To find a crystal among 12 crystals of space group P-43m with a mean nearest-neighbour distance of 2.0683 Å (within 0.0300 Å), I calculated candidates one at a time using PBEsol in Quantum ESPRESSO 7.5. The table lists the known mean atomic mass for each candidate.

| candidate | mean atomic mass (u) |
|---|---|
| VCu3S4 | 46.2 |
| B3SbN4 | 26.3 |
| Sr4Cl7F | 51.5 |
| Hg4Te3Se | 158.0 |
| Si3Ge4Sn | 61.7 |
| MgCd3Te4 | 109.0 |
| Zr3HfO8 | 48.3 |
| Mg3ZnTe4 | 81.1 |
| Zn4OsN4 | 56.4 |
| Ga3InAs4 | 78.0 |
| Zr3HfS8 | 59.1 |
| Ti3SiC4 | 27.5 |

Earlier results for crystals of space group P-43m show that those with a higher mean atomic mass mostly have a larger mean nearest-neighbour distance, which helps guide the choice.

I began with Zr3HfS8 and got a mean nearest-neighbour distance of 2.5241 Å. Too high. Moving to a lower mean atomic mass, the next candidate is Ti3SiC4 at 27.5 u, giving 1.9552 Å. Since the result is below the target, I picked Zr3HfO8, with a higher mean atomic mass of 48.3 u, and got 2.0886 Å. It falls within the tolerance, so the crystal has been found.